## The biaxial strain in the (001) plane at which ZrSi2O6 (C222) reaches a target in-plane stress

At which biaxial strain in the (001) plane does the in-plane stress of ZrSi2O6 (C222) come to -2.07 GPa, within 0.20 GPa? Calculations with LDA, run in CP2K 2026.2, are used to find out. Calculations are available only at -2.4, -1.2, +1.2 and +2.4 %.

At +2.4 %, the first calculation gives 2.22 GPa.

At this stage the result is too high. It is known that more stretching needs more tensile stress, so the search moved to -1.2 %, which gave -1.08 GPa.

A linear estimate from the last two runs puts the target at roughly -2.3 %. The closest setting available is -2.4 %, and it gives -2.15 GPa.

The result is within the tolerance, and no further runs are needed.